Screening crystals that contain molybdenum by formation energy

Search among 13 crystals that contain molybdenum for a formation energy of -0.7850 eV/atom, within 0.0400 eV/atom. Each candidate is calculated separately with PET-OMat-S, using UPET.

Earlier calculations give the mean nearest-neighbour distance for each candidate, as listed below.

| candidate | mean nearest-neighbour distance (Å) |
|---|---|
| W3MoSi4Ge4 (I4mm) | 2.6466 |
| RhMo3 (P-6m2) | 2.7393 |
| VMoSi4 (Cmmm) | 2.5826 |
| Nb2PtIrMo4 (Pm) | 2.5874 |
| HfMoC (P3m1) | 2.1816 |
| ScMoN3 (P4mm) | 1.9211 |
| Hf3MoN4 (Pmn2_1) | 2.2491 |
| Nb2WMo2 (R-3m) | 2.7649 |
| Ni2Mo (Immm) | 2.5476 |
| FeNiMo (P3m1) | 2.5460 |
| ScTaMo4 (F-43m) | 2.8054 |
| Mo3P2 (P4/mbm) | 2.4952 |
| CrMoN2 (P-3m1) | 2.0821 |

For crystals that contain molybdenum, earlier results indicate that the formation energy is mostly higher where the mean nearest-neighbour distance is larger. The choice of candidates follows this trend.

The search begins with RhMo3, which gives 0.1619 eV/atom.

Since the value exceeds the target, we move to a smaller mean nearest-neighbour distance and take CrMoN2, whose mean nearest-neighbour distance is 2.0821 Å. The result is -0.5145 eV/atom.

The value is above the target. The next candidate, ScMoN3, has a smaller mean nearest-neighbour distance of 1.9211 Å and yields -0.7941 eV/atom.

This is the crystal that was looked for. The search took three runs.